**Choosing from crystals of space group C2/m by bulk modulus**

To find which of 14 crystals of space group C2/m comes within 9 GPa of a bulk modulus of 48 GPa, I ran PET-OMat-S in UPET 0.3.1 for one candidate at a time.

The volume per atom for each candidate, from earlier calculations:

| candidate | volume per atom (Å³) |
|---|---|
| LiFePd2O4 | 11.282 |
| Ge4Sn3Se7 | 24.951 |
| HfW2Si6 | 14.527 |
| CrMoB8 | 8.021 |
| Fe5CoNi4 | 11.216 |
| FeNi2B3 | 7.964 |
| CrGa8W | 15.546 |
| TiNi4W | 12.350 |
| V2NiSnO8 | 13.099 |
| Zr2ZnAl2Ni | 16.979 |
| WMo3N4 | 10.083 |
| TaPb2BiO6 | 15.436 |
| NaFeS2O8 | 13.055 |
| Sc7AlN8 | 11.184 |

Among crystals of space group C2/m, a larger volume per atom has mostly gone with a lower bulk modulus in earlier results. That guided the choice here. First candidate: Fe5CoNi4, giving 162 GPa. Above the target. Zr2ZnAl2Ni has a larger volume per atom, 16.979 Å³, and gives 113 GPa. The last two results give a linear estimate of about 24.624 Å³ for the volume per atom. Among the remaining candidates, Ge4Sn3Se7 is nearest at 24.951 Å³. It gives 43 GPa. This is the crystal I was looking for, so the search ends here.